The question here is at which pressure the lattice parameter a of WMo2N3 (Cmc2_1) reaches 2.819 Å, within 0.002 Å. We answer it with PET-MAD-S 1.6 calculations in UPET. We can run the calculation at 0, 2.5, 5, 7.5 and 10 GPa, and at no other setting.

The first run, at 5 GPa, gives 2.822 Å. The result so far is too high, and pressure usually shortens the lattice parameters. On that basis the search continues with 7.5 GPa, which returns 2.814 Å. The search ends without a match. The target of 2.819 Å falls between the results for 5 GPa and 7.5 GPa, which are neighbours among the available settings, yet both miss it by more than the tolerance. Of the two, 5 GPa comes closest at 2.822 Å. Interpolating linearly, the target would be reached at about 5.9 GPa.